## Thickness of a hydrogen-capped film with (10-11) faces and the minimum direct gap of C (P6_3/mmc)

Calculations with r2SCAN in VASP show at which thickness of a hydrogen-capped film with (10-11) faces the minimum direct gap of C (P6_3/mmc) comes to 2.64 eV, within 0.04 eV. A separate relaxation with PBE gave the crystal structures used here. We can compute results at 4.8, 8.7, 12.5 and 16.4 Å, and at no other setting.

A first run at 16.4 Å gives 2.53 eV. The search started from an extreme setting. That run gave a value that was too low. All remaining settings therefore lie on one side. The next choice was 8.7 Å, which gave 2.88 eV. The target lies between the results at 8.7 Å and 16.4 Å. The next run is at 12.5 Å, between the two. It gives 2.63 eV. This is close enough to the target of 2.64 eV. The search stops here.